The aim is to establish the biaxial strain in the (001) plane for which the in-plane stress of SnPbTeSe (P4/mmm) lies within 0.40 GPa of 1.56 GPa. To this end, runs at several settings were made with PBE in VASP. Calculations can be performed only at the following settings: -3, -1.5, +1.5 and +3 %.

The search begins at +3 %, where the value obtained is 2.85 GPa.

The next run uses +1.5 % and gives 1.58 GPa. This setting was chosen because the value so far was too high, and more stretching needs more tensile stress. The result is thus close enough to the target, and the search is complete after two runs.